We look for the biaxial strain in the (001) plane that brings the density of Ge2SnPb (Pmn2_1) to 6.34 g/cm³, with a tolerance of 0.01 g/cm³, using PBE calculations in CP2K. The runs are restricted to -3, -2, -1 and 0 %, and no other settings can be used.

At 0 %, the first calculation gives 6.13 g/cm³. Our value is too low. It is known that stretching a crystal usually lowers its density, so the search continues with −2 %. This gives 6.27 g/cm³. A linear estimate from the last two runs puts the target at about −3.0 %. The nearest setting we can use is −3 %, giving 6.34 g/cm³. This is within the tolerance, so the search stops here.